We have 12 crystals that contain cadmium to choose from. We want one with a band gap of 3.91 eV, give or take 0.08 eV. Each candidate is calculated in turn with DD-RSH-CAM in the unnamed code. The crystal structures were relaxed beforehand with a different method, r2SCAN. Here is the mean atomic mass of each candidate. These values are already known.

| candidate | structure | mean atomic mass (u) |
|---|---|---|
| CdTe | R3m | 120 |
| CdSe | R3m | 96 |
| MgCdSe2 | I-42d | 74 |
| MgCdTe2 | I-42d | 98 |
| CdS | R3m | 72 |
| Cd4SeS3 | Pmm2 | 78 |
| SrCd2O3 | Immm | 60 |
| MgCdS2 | I-42d | 50 |
| MgCdO2 | I-42d | 42 |
| HfCdO3 | R-3 | 68 |
| Zn3CdSeS3 | R3m | 60 |
| AlCdNO | Pmc2_1 | 42 |

To choose, we use what earlier results show for crystals that contain cadmium. Those with a higher mean atomic mass mostly have a smaller band gap.

We begin with CdTe and get 1.82 eV.

That is too low. So next we pick a crystal with a lower mean atomic mass: Cd4SeS3, at 78 u. It gives 2.30 eV.

We are below the target. So we look for a lower mean atomic mass. MgCdO2, at 42 u, gives 4.02 eV.

This is too high, so we go to a crystal with a higher mean atomic mass. That is MgCdS2, with 50 u. Its result is 3.96 eV.

This is the crystal we were looking for.